**Adjusting the share of Hf replaced by Nb to set the volume per atom of HfC (rock salt)**

We sought the share of Hf replaced by Nb at which HfC (rock salt) had a volume per atom of 11.451 Å³, within 0.050 Å³, and answered the question with PET-OMat-S in UPET. Calculations could be performed at 0, 33.3, 66.7 and 100 %, and at these settings alone.

The first run, at 0 %, gave 12.523 Å³. The first run used the extreme setting at one end of the available range, and its value was already too high. Only settings on one side of it could therefore bring the value down, and the next run used 33.3 %, which gave 12.111 Å³.

A straight line through the two most recent runs met the target at roughly 87 %. Since 100 % was the nearest available setting, it was taken next. It gave 11.426 Å³. Since the value was within the tolerance, the search concluded, having required three runs in all.